The aim is to find, among 12 crystals of space group Cm, one with a minimum optical phonon frequency of 49.22 cm⁻¹, within 2.00 cm⁻¹. Candidates are calculated one after another with PBEsol in VASP. The table below gives the bulk modulus of every candidate, taken from earlier calculations.

| candidate | bulk modulus (GPa) |
|---|---|
| Ga5SbAs4 | 65 |
| Zn3CdSe4 | 60 |
| Al6As5P | 75 |
| Mg2Zn2Te3S | 47 |
| Mg2Zn3CdO6 | 128 |
| Mg2TiSiO6 | 117 |
| Ga5InSb3As3 | 56 |
| Al2SbAs | 73 |
| Al3InSbAs3 | 63 |
| Ga5Sb4As | 54 |
| Al5SbAs3P | 70 |
| Al2CdSnSb4 | 47 |

Earlier results for crystals of space group Cm show that those with a higher bulk modulus mostly have a higher minimum optical phonon frequency. This guides the choice of the next candidate.

First comes Al2CdSnSb4, with a minimum optical phonon frequency of 24.87 cm⁻¹.

That is too low, so the next candidate has a higher bulk modulus: Al2SbAs, with 73 GPa. It gives 48.71 cm⁻¹.

That matches the target of 49.22 cm⁻¹, so this is the crystal sought. The search stops here.